We run VASP 6.6.1 with PBE on Ir5Sn7 (I4mm) and change the strain along [001] under uniaxial stress until the volume per atom lands on 20.370 Å³, within 0.020 Å³. The runs are limited to -1.5, 0, +1.5 and +3 %, and nothing in between.

We start at 0 % and get 20.509 Å³. Right now we are too high. Here the physics helps: stretching a crystal usually gives it more volume. That points us to -1.5 %, which gives 20.372 Å³. This one lands close enough to 20.370 Å³, inside the tolerance, and the search ends.